Candidates come from a set of 8 crystals of space group P3m1 that contain tellurium, and r2SCAN calculations in VASP give the effective hole mass of each in turn until one reaches 0.18 mₑ, within 0.01 mₑ. From earlier calculations, the band gap of every candidate is already known:

| candidate | band gap (eV) |
|---|---|
| Zn5PbTe6 | 0.74 |
| NaBiTeSe | 1.38 |
| MgSnTeSe | 0.48 |
| Mg4TeSe3 | 2.30 |
| Ge2SnTe2Se | 0.58 |
| Zn6Te3Se2S | 0.88 |
| ZnTe | 1.80 |
| MgBeHg2Te4 | 0.57 |

For crystals of space group P3m1 that contain tellurium, earlier results indicate that the band gap and the effective hole mass mostly rise together. The search therefore picks candidates by their band gap.

1. For the first candidate, NaBiTeSe, the calculation yields an effective hole mass of 0.29 mₑ.
2. The result lies above the target. We move to a smaller band gap and take Zn6Te3Se2S (0.88 eV), which yields 0.30 mₑ.
3. The value for Zn6Te3Se2S departs from the target instead of approaching it, so the band gap alone does not guide the search reliably. Further candidates follow. To bring the result down toward the target, we choose a smaller band gap: MgSnTeSe with 0.48 eV, giving 0.17 mₑ.

This crystal is the one the search looks for, so the search ends here.